Among 9 crystals of space group P2/m that contain chlorine, the aim is an effective electron mass of 0.368 mₑ (tolerance 0.020 mₑ). Candidates are calculated one by one using PBE+D3(BJ) in VASP.

The table lists the band gap for every candidate, taken from previous calculations.

| candidate | band gap (eV) |
|---|---|
| Lu2PBrCl2 | 1.822 |
| GaCuCl4 | 0.678 |
| ZnCdCl4 | 3.689 |
| ZrTiN2Cl2 | 1.050 |
| CaZnCl4 | 3.764 |
| AlCuCl4 | 1.745 |
| MgCdCl4 | 3.841 |
| Al2PBrCl2 | 1.934 |
| CaCdCl4 | 3.756 |

Prior data on crystals of space group P2/m that contain chlorine link a larger band gap with a smaller effective electron mass in most cases. This relation directs the search.

Starting with Al2PBrCl2, we obtain an effective electron mass of 0.557 mₑ.

Too high: the next candidate needs a larger band gap. ZnCdCl4, at 3.689 eV, yields 0.371 mₑ.

This is the crystal sought, and the search ends after two runs.